Sc2AlGa3N6 (P31m): determination of the share of N replaced by P that yields a target lattice parameter a

The share of N replaced by P at which the lattice parameter a of Sc2AlGa3N6 (P31m) equals 6.814 Å within 0.040 Å is sought. Calculations are carried out with MACE-MPA-0 in MACE 0.3.16. No setting other than 0, 16.7, 50, 83.3 and 100 % can be used in a run.

The first run is made at 16.7 % and gives 5.894 Å. With the value too low and the direction unknown, the next run is placed at 0 %, where 5.700 Å is found. From a linear estimate based on the last two results, the target is expected near 96 %. The closest setting that can be used is 100 %, where 6.906 Å is obtained. The target is enclosed by the runs at 16.7 % and 100 %. A setting between them, 83.3 %, is therefore chosen, and 6.803 Å is obtained. With this result inside the tolerance, the search is complete after four runs.